Candidates from 11 crystals with the half-Heusler structure are calculated one by one with PBEsol in FLEUR until one has a minimum direct gap of 1.79 eV within 0.10 eV. All crystal structures were relaxed beforehand with PBE. For all candidates, the mean atomic mass is known beforehand and listed below.

<table>
<tr><th>candidate</th><th>mean atomic mass (u)</th></tr>
<tr><td>CeSO</td><td>63</td></tr>
<tr><td>HfPtGe</td><td>149</td></tr>
<tr><td>ZrCoSb</td><td>91</td></tr>
<tr><td>ZrCoAs</td><td>75</td></tr>
<tr><td>ZrCoP</td><td>60</td></tr>
<tr><td>ZrSO</td><td>46</td></tr>
<tr><td>TaRuSb</td><td>135</td></tr>
<tr><td>ZrCoBi</td><td>120</td></tr>
<tr><td>CdHF</td><td>44</td></tr>
<tr><td>PbClF</td><td>87</td></tr>
<tr><td>CaHF</td><td>20</td></tr>
</table>

The choice uses the trend found earlier for crystals with the half-Heusler structure: a higher mean atomic mass mostly comes with a smaller minimum direct gap.

First, CdHF is calculated, giving 2.10 eV. The value exceeds the target, so ZrCoP, with a higher mean atomic mass of 60 u, comes next and gives 2.00 eV. A straight line through the last two points gives a mean atomic mass of about 94 u. We take ZrCoSb, whose mean atomic mass of 91 u is nearest among those left, and obtain 1.73 eV. The target is met by ZrCoSb, at 1.73 eV, after three runs.